Calculations with r2SCAN, carried out in the unnamed code, were used to determine the biaxial strain in the (0001) plane at which the maximum zone-centre phonon frequency without LO shift of Ba2LaSbO6 (R-3) equals 701 cm⁻¹ within 3 cm⁻¹. Calculations are available only at the following settings: -2, -1, 0, +1 and +2 %.

The run at 0 %, the first of the series, gives 721 cm⁻¹. Being too high, the result calls for a second run. With no direction known from one run, +1 % is chosen, giving 708 cm⁻¹. A linear estimate from the last two results places the target near +1.5 %. The closest setting, +2 %, gives 695 cm⁻¹. The closest result, 695 cm⁻¹, was obtained with +2 %, but it is not within the tolerance. Neither is the result of the neighbouring setting. The two settings, +1 % and +2 %, give values on either side of 701 cm⁻¹, and a linear estimate places the target at approximately +1.5 %.

A complete list of the runs described above follows, arranged in the order of execution.

| strain (%) | max. phonon at Γ, no LO shift (cm⁻¹) |
|---|---|
| 0 | 721 |
| 1 | 708 |
| 2 | 695 |